This section searches 11 crystals that contain aluminium for an effective electron mass of 0.54 mₑ, with a tolerance of 0.06 mₑ. Each candidate is calculated in turn with PBE using VASP. The following table reports the band gap of each candidate from earlier calculations.

| candidate | structure | band gap (eV) |
|---|---|---|
| Sc2AlGa3In2O12 | R3 | 2.759 |
| ScAlO3 | R3m | 3.981 |
| Sc2Al2InN5 | C2/m | 1.194 |
| AlIn3Cd2O8 | R-3m | 1.073 |
| Al2GaIn2P5 | R3m | 0.985 |
| Al3GaB2P6 | Cm | 0.708 |
| TaAlO4 | Cmmm | 1.859 |
| AlIn5P6 | Cm | 0.815 |
| BaTiAlBO6 | R3 | 3.768 |
| Y3AlInN5 | Cm | 1.850 |
| Al2SiO5 | P-1 | 5.403 |

Earlier results for crystals that contain aluminium show that those with a larger band gap mostly have a larger effective electron mass. This guides the choice of candidates. Starting with Al3GaB2P6, the effective electron mass is found to be 0.34 mₑ. Because the result is too low, Sc2Al2InN5 is calculated next. Its band gap of 1.194 eV is larger, and it yields 0.54 mₑ. The target of 0.54 mₑ is met by Sc2Al2InN5 at 0.54 mₑ. In total, two runs were needed.